The question addressed here is which of 13 crystals of space group Pm has a minimum direct gap of 2.537 eV, within 0.090 eV. The minimum direct gap is calculated with PBEsol in the unnamed plane-wave code, one candidate at a time. Values of the mean nearest-neighbour distance, known from earlier calculations, are tabulated below for all candidates.

\begin{tabular}{lr}
\hline
candidate & mean nearest-neighbour distance (Å) \\
\hline
Sc3AlN4 & 2.037 \\
Sc4AlInN6 & 2.185 \\
HfSiGe2O8 & 1.870 \\
AlGaIn2As4 & 2.495 \\
Ga7BN8 & 1.826 \\
TaNbP2O10 & 1.659 \\
V3Al3N8 & 1.802 \\
AlGaInB5N8 & 1.626 \\
In3BN4 & 1.857 \\
Al3Ga2InSb6 & 2.664 \\
Ge2SiN4 & 1.786 \\
TaSbO5 & 1.920 \\
AlGa6InN8 & 1.941 \\
\hline
\end{tabular}

Among crystals of space group Pm, a larger mean nearest-neighbour distance has mostly gone with a smaller minimum direct gap in earlier results, and the search makes use of this. For Sc4AlInN6, the first candidate, the calculated minimum direct gap is 0.829 eV. The result lies below the target. Moving to a smaller mean nearest-neighbour distance, the next candidate is TaNbP2O10, at 1.659 Å, and it gives 1.985 eV. As the value falls short of the target, the next candidate is chosen with a smaller mean nearest-neighbour distance. This is AlGaInB5N8 (1.626 Å), which yields 2.548 eV. This crystal is therefore the one sought, and the search ends.